Which share of Li replaced by Ag gives Li3In2 (R-3m) a density of 7.44 g/cm³, within 0.20 g/cm³? Runs with PBE in the unnamed code settle it. Only 0, 33.3, 66.7 and 100 % are available as settings for the runs.

The first run, at 33.3 %, gives 5.93 g/cm³. Too low. With a single point the direction is unknown, so we try 0 %, which gives 4.32 g/cm³.

A linear estimate based on the last two runs gives about 65 %. The closest setting available is 66.7 %, with 7.42 g/cm³. The result is close enough to 7.44 g/cm³, and the search ends here.